Among 10 crystals that contain sulfur, which one reaches a band gap of 5.417 eV, to within 0.060 eV? Candidates are calculated one by one with DSH in VASP. These calculations start from structures relaxed earlier with HSE06. The candidates and their known mean atomic masses are:

| candidate | structure | mean atomic mass (u) |
|---|---|---|
| GaInCu2S4 | I-4 | 55.0 |
| Sr2Cu2SeSF2 | P4mm | 56.4 |
| Sr4Cu4Se2SOF4 | I4mm | 55.4 |
| MgS | P4_2/mnm | 28.2 |
| GaCuS2 | I-42d | 49.3 |
| Al2TeS2 | I4_1md | 49.1 |
| CdCu2SiSe2S2 | Fmm2 | 61.2 |
| AlGaTeS2 | Pmm2 | 57.7 |
| ZnS | P6_3mc | 48.7 |
| Ga2TeS2 | I4_1md | 66.2 |

Earlier results for crystals that contain sulfur show that those with a higher mean atomic mass mostly have a smaller band gap. This guides the choice of the next candidate.

GaInCu2S4 is calculated first and gives 2.308 eV.

Below target. The next choice is MgS, with a lower mean atomic mass of 28.2 u, giving 5.456 eV.

That matches the target of 5.417 eV, and the search stops after two runs.